To answer at which strain along [001] under uniaxial stress the density of Zr3Hf3N4 (Cm) reaches 10.468 g/cm³ within 0.010 g/cm³, runs with PBEsol in VASP are carried out. Only the settings -2, -1, 0, +1 and +2 % were available for the runs.

Starting at +1 %, the calculation gives 10.311 g/cm³.

It is known that stretching a crystal usually lowers its density. With the present value too low, the next run therefore uses 0 %, which yields 10.361 g/cm³.

Linear estimation from the last two runs gives about −2.1 %. Of the available settings, −2 % lies nearest, and it yields 10.461 g/cm³.

Reaching 10.461 g/cm³ at −2 %, the run meets the target of 10.468 g/cm³. The search took three runs.

Gathered here, in order of execution, are all the runs discussed in the preceding paragraphs.

| strain (%) | density (g/cm³) |
|---|---|
| 1 | 10.311 |
| 0 | 10.361 |
| −2 | 10.461 |